For SiSn (P-6m2), I'm looking for the biaxial strain in the (0001) plane that gives a density of 4.320 g/cm³ ± 0.008 g/cm³, using r2SCAN in VASP 6.6.1. The settings we could run are 0, +0.75, +1.5 and +2.25 %. Nothing in between was computed.

At 0 % the result is 4.494 g/cm³. Stretching a crystal usually lowers its density. Given that the value is too high, +0.75 % is the sensible next setting, and it gives 4.437 g/cm³. Drawing a straight line through the last two results puts the target near +2.29 %. I ran the nearest setting, +2.25 %, and got 4.325 g/cm³. That meets the target of 4.320 g/cm³ within the tolerance. The search is finished.